To find which of 13 crystals that contain cadmium had a formation energy of -2.1330 eV/atom (tolerance 0.0300 eV/atom), I calculated the formation energy candidate by candidate using GPAW with WC.

For each candidate, the volume per atom from earlier calculations is shown in the table.

```json
[
  {"candidate": "Be3CdSe3S (R3m)", "volume per atom (Å³)": 18.803},
  {"candidate": "ZnCd2F6 (P-3m1)", "volume per atom (Å³)": 12.089},
  {"candidate": "CdPbS2 (Pmn2_1)", "volume per atom (Å³)": 23.551},
  {"candidate": "Ga2CdSe4 (P-42m)", "volume per atom (Å³)": 25.366},
  {"candidate": "Zn3CdS4 (P3m1)", "volume per atom (Å³)": 20.492},
  {"candidate": "ZnCdSeS (P3m1)", "volume per atom (Å³)": 23.492},
  {"candidate": "GaCd3N (Pm-3m)", "volume per atom (Å³)": 18.783},
  {"candidate": "CdPbSe2 (P-4m2)", "volume per atom (Å³)": 33.117},
  {"candidate": "CdTe (wurtzite)", "volume per atom (Å³)": 33.944},
  {"candidate": "CdSnSe2 (P-4m2)", "volume per atom (Å³)": 32.336},
  {"candidate": "Al2CdS4 (spinel)", "volume per atom (Å³)": 19.248},
  {"candidate": "Cd3HgSe2S2 (P3m1)", "volume per atom (Å³)": 26.591},
  {"candidate": "CdHgSeS (P3m1)", "volume per atom (Å³)": 26.862}
]
```

Among crystals that contain cadmium, earlier results showed volume per atom and formation energy mostly rising together: a larger volume per atom usually meant a higher formation energy. This guided the choice.

The search began with CdSnSe2, for which I got -0.2939 eV/atom.

The result was above the target, so the next candidate needed a smaller volume per atom. I chose ZnCd2F6 (12.089 Å³), which gave -2.1292 eV/atom.

That matched the target of -2.1330 eV/atom within the tolerance, which made this crystal the answer.